### A search among films that contain lanthanum for a chosen density of states near the Fermi level

Among 14 films that contain lanthanum, we look for a density of states near the Fermi level of 0.738 states/eV per atom, within 0.030 states/eV per atom. Calculations with PBEsol in Quantum ESPRESSO 7.5 test the candidates one after another. We start from earlier calculations. They give the following mean nearest-neighbour distance for the candidates.

| candidate | crystal structure | film | mean nearest-neighbour distance (Å) |
|---|---|---|---|
| LaIr2Si2(100) | P4/nmm | 6.3 Å | 2.52 |
| LaMg2Ni(001) | Cmcm | 8.2 Å | 2.72 |
| LaHg2(11-20) | P6/mmm | 12.5 Å | 3.03 |
| LaSe(110) | rock salt | 8.5 Å | 2.95 |
| La3Mg(111) | Cu3Au type | 5.8 Å | 3.33 |
| LaNiPtSi2(100) | I4mm | 8.3 Å | 2.48 |
| LaAu(010) | Cmcm | 5.7 Å | 3.03 |
| LaAu2(10-11) | P6/mmm | 8.1 Å | 2.84 |
| LaSn2(100) | Cmmm | 4.5 Å | 3.09 |
| LaMn2Si2(101) | I4/mmm | 3.7 Å | 2.47 |
| La2Sb(100) | I4/mmm | 9.1 Å | 3.22 |
| LaNiSi2(001) | Cmcm | 4.1 Å | 2.47 |
| LaYS2(001) | – | 11 Å, La at the surface | 2.74 |
| LaInPt(10-10) | P-62m | 6.6 Å | 2.84 |

Earlier results for films that contain lanthanum show a trend. Those with a larger mean nearest-neighbour distance mostly have a higher density of states near the Fermi level. This guides the choice.

The first candidate is LaYS2(001). Its density of states near the Fermi level comes out at 0.473 states/eV per atom. Below target, so the search turns to a larger mean nearest-neighbour distance. LaAu(010) has 3.03 Å and gives 1.141 states/eV per atom. Above target, so the search turns to a smaller mean nearest-neighbour distance. LaAu2(10-11) has 2.84 Å and gives 0.750 states/eV per atom. This is within the tolerance. It is the crystal we were looking for.